Aim of this series: the biaxial strain in the (100) plane giving TiSnPb2O6 (Pmm2) a minimum direct gap of 1.689 eV within 0.010 eV, found from runs with revPBE in SIESTA. The calculations started from structures already relaxed with PBE. Settings available for the runs: -1.5, -0.75, 0, +0.75 and +1.5 %. Nothing in between could be run.

The series began at 0 %, with a result of 1.766 eV.

Since the value was too high and one run gave no direction, the next run was placed at −1.5 %. Result: 1.881 eV.

From a straight line through the last two points, the target lay at about +1.00 %. At +0.75 %, the nearest available setting, the result was 1.710 eV.

Still short of the target after a step in the right direction, so the setting was moved on to +1.5 %. Result: 1.657 eV.

Between the neighbouring settings +0.75 % and +1.5 % the result crossed the target, 1.689 eV, but neither run landed within the tolerance. Best result: +0.75 %, giving 1.710 eV. A straight-line estimate placed the target near +1.05 %.